### The minimum direct gap of crystals that contain germanium: a targeted screening

Among 12 crystals that contain germanium, we seek one whose minimum direct gap equals 2.2 eV within 0.1 eV, evaluating the candidates one after another with r2SCAN in VASP. The calculations start from structures that had already been relaxed with rev-vdW-DF2. For each candidate, the mean atomic mass is already available, as shown in the following table.

```
candidate   structure  mean atomic mass (u)
MgGe2Sn3O6       P4mm                  51.8
Ge8Te3Se4S         Pm                  82.0
Ga2Ge2O5        P-3m1                  40.5
GeSn3O4          P4mm                  61.6
GeSn3O4          P2_1                  61.6
GeBi3SbS7        P3m1                  87.1
ZnGe2Sn3O6       P4mm                  55.2
GeSn7O8            Cm                  64.5
GeS              Pnma                  52.3
Sc2Ge2Te5       P-3m1                  97.0
GeBi2Te4          R3m                 143.0
SiGeO4          P-4m2                  27.5
```

Since earlier results for crystals that contain germanium show a higher mean atomic mass mostly accompanying a smaller minimum direct gap, the search among them relied on this tendency. Starting with ZnGe2Sn3O6, the calculated minimum direct gap is 1.5 eV. To raise the result, we choose a crystal with a lower mean atomic mass, SiGeO4 at 27.5 u, which gives 3.9 eV. A linear estimate from the last two results places the target near a mean atomic mass of 47.1 u, so we take MgGe2Sn3O6, the closest remaining candidate at 51.8 u, which yields 2.2 eV. This crystal therefore meets the target of 2.2 eV, which completes the search after three runs.